Finding the biaxial strain in the (001) plane that gives HfCoNiSi2 (I-4m2) the density of states near the Fermi level we want

Which biaxial strain in the (001) plane gives HfCoNiSi2 (I-4m2) a density of states near the Fermi level of 0.686 states/eV per atom, to within 0.008 states/eV per atom? We find out by calculating with PBEsol in VASP. We can only run calculations at -2.4, -1.2, 0, +1.2 and +2.4 %, so those are the settings we have to work with.

Our first try is at -1.2 %, and it comes out at 0.703 states/eV per atom. That lands above the target. To see which way to go, we run a second time at -2.4 % and get 0.665 states/eV per atom. The target of 0.686 states/eV per atom falls between the results for -2.4 % and -1.2 %, two neighbouring settings, but neither result lands within the tolerance. The closer one is -1.2 %, at 0.703 states/eV per atom. If we draw a straight line between the two results, it reaches 0.686 states/eV per atom at about -1.7 %.